**Finding the share of Hf replaced by Co that gives HfO2 (P4_2/nmc) a chosen gap between filled and empty levels**

Using HISS in the unnamed code, we look for the share of Hf replaced by Co at which HfO2 (P4_2/nmc) has a gap between filled and empty levels of 7.062 eV, give or take 0.200 eV. In this workflow the setting can take the values 0, 6.25, 12.5 and 25 % and nothing in between.

A first run at 6.25 % yields 3.368 eV. The result lies below the target. A second run at 0 % is needed to find the direction, and it gives 7.105 eV. Since this is close enough to 7.062 eV, within the tolerance, no further runs are needed. The search took two runs in total. An interpolation between the runs puts the exact value of 7.062 eV at about 0.07 %.